For In6SbAs4P (Pm), we ask which biaxial strain in the (001) plane gives a volume per atom of 27.5 Å³, with a tolerance of 0.1 Å³, and answer it with PET-OMAD-S+D3(BJ) runs in UPET. Runs can be performed at -2, -1, 0, +1 and +2 %, but not at any intermediate setting.

Our first run is at 0 % and gives 27.8 Å³.

Because stretching a crystal usually gives it more volume, a value that is too high points toward -1 %. That run gives 27.5 Å³.

The result falls within the tolerance, and no further runs are needed.